The minimum direct gap as a criterion for choosing among crystals that contain aluminium

Among 12 crystals that contain aluminium, one with a minimum direct gap of 0.8 eV, within 0.1 eV, is wanted. Calculations with HSE06 in the unnamed plane-wave code treat one candidate at a time. Before these calculations, the structures were relaxed with r2SCAN. The table below lists the mean atomic masses of the candidates, which are already known.

\begin{tabular}{lrr}
\hline
candidate & structure & mean atomic mass (u) \\
\hline
Sc2AlGaO6 & P-6m2 & 28.26 \\
AlIn3O6 & R3 & 46.74 \\
AlGa2Sb2As & Imm2 & 80.81 \\
Sc2AlInO6 & P-6m2 & 32.77 \\
Al3GaInP5 & R3m & 42.04 \\
YAlGa2N4 & R3m & 38.92 \\
Al2Ga2SnO8 & C2/m & 33.85 \\
Al3GaInN5 & R3m & 33.55 \\
Sc2AlN3 & Immm & 26.49 \\
AlIn4As5 & R3m & 86.09 \\
Al3GaInAs5 & R3m & 64.01 \\
YAl4N5 & I4/mmm & 26.69 \\
\hline
\end{tabular}

Among crystals that contain aluminium, a higher mean atomic mass has in earlier results mostly gone together with a smaller minimum direct gap. The search draws on this tendency. Starting with Al3GaInAs5, we obtain 1.3 eV. Too high a result points to a crystal with a higher mean atomic mass. The choice is AlGa2Sb2As, with 80.81 u. It yields 1.3 eV. Since the value is too high, the next candidate should have a higher mean atomic mass. For AlIn4As5 (86.09 u), the result is 0.7 eV. This lies within the tolerance. This crystal is the one that was sought.